We calculate the electron affinity of 13 films with (010) faces one by one with PBEsol in VASP 6.6.1 until one lands within 0.1 eV of 3.3 eV. We already know the band gap of each candidate from earlier calculations, listed here.

| candidate | crystal structure | film | band gap (eV) |
|---|---|---|---|
| InBiS3(010) | P2_1/m | 5.8 Å | 1.166 |
| BaSn2PbS4(010) | C2/m | 8.4 Å | 1.429 |
| Al2BAs3(010) | Imm2 | 11.4 Å | 0.507 |
| CdAs(010) | Pbca | 3.9 Å | 0.835 |
| Mg4ZnO5(010) | Immm | 6.3 Å | 2.681 |
| Mg2Zn3Te5(010) | R3m | 8.7 Å | 2.177 |
| Al2GaSb3(010) | Imm2 | 19.6 Å | 0.584 |
| ScAl2InN4(010) | – | 12 Å, Sc at the surface | 1.291 |
| CaCdS2O8(010) | Amm2 | 10.4 Å | 3.620 |
| In6AsP5(010) | Cm | 18.8 Å | 0.795 |
| Zn3HgS4(010) | Cm | 5.8 Å | 2.140 |
| Mg4TeSe3(010) | Cm | 6.4 Å | 2.449 |
| BiSI(010) | Pnma | 8.3 Å | 1.916 |

Among films with (010) faces, those with a larger band gap mostly have a smaller electron affinity, according to earlier results. We use this to choose the next candidate.

The first calculation, for In6AsP5(010), returns an electron affinity of 4.3 eV. To bring the value down, we pick a crystal with a larger band gap, Zn3HgS4(010) at 2.140 eV. It gives 3.9 eV. That is too high, so the next candidate has a larger band gap: Mg4ZnO5(010), at 2.681 eV. It gives 2.3 eV. Fitting a straight line to the last two points gives a band gap of roughly 2.343 eV. Of the remaining crystals, Mg4TeSe3(010) comes closest at 2.449 eV. It yields 3.4 eV. The result lies within the tolerance, so this is the crystal we look for, found after four runs.